The task is to find, among 11 crystals of three elements, one with a mean nearest-neighbour distance of 1.8899 Å, give or take 0.0400 Å. Each candidate is calculated in turn with PBEsol in VASP. We already know the mean atomic mass of all candidates. Here it is:

\begin{tabular}{lrr}
\hline
candidate & structure & mean atomic mass (u) \\
\hline
K3GaO3 & C2/m & 33.57 \\
NbVO4 & P-4m2 & 34.64 \\
KTlO & C2/m & 86.49 \\
Fe6NiGe & P4/mmm & 58.30 \\
YTiSn & P4/nmm & 85.16 \\
La4B2O5 & C2/m & 59.75 \\
CsYSe2 & R-3m & 94.94 \\
InAlSb2 & P-6m2 & 96.33 \\
V3FeSi4 & R3 & 40.13 \\
Mn2Fe2N & Cmmm & 47.11 \\
LaMg2Ag & Heusler & 73.85 \\
\hline
\end{tabular}

The choice of candidates draws on a trend seen in crystals of three elements. There, a higher mean atomic mass mostly goes with a larger mean nearest-neighbour distance. We start with InAlSb2. The calculation gives 2.8047 Å. This is above the target. A candidate with a lower mean atomic mass should help, and Mn2Fe2N has one, at 47.11 u. Its result is 1.8739 Å. That makes this crystal the answer. It took two runs to find it.